Goal: find the share of Pb replaced by Ag at which PbSe (rock salt) has a lattice parameter a of 6.0593 Å (±0.0080 Å). All runs used PBE in CP2K 2026.2. Runs are only available at 0, 6.25, 12.5 and 25 %.

A first run at 12.5 % gives 6.1291 Å. That is too high, and one run doesn't tell which way to go, so I tried 25 %: 6.0593 Å. Close enough to 6.0593 Å, so that ends the search after two runs.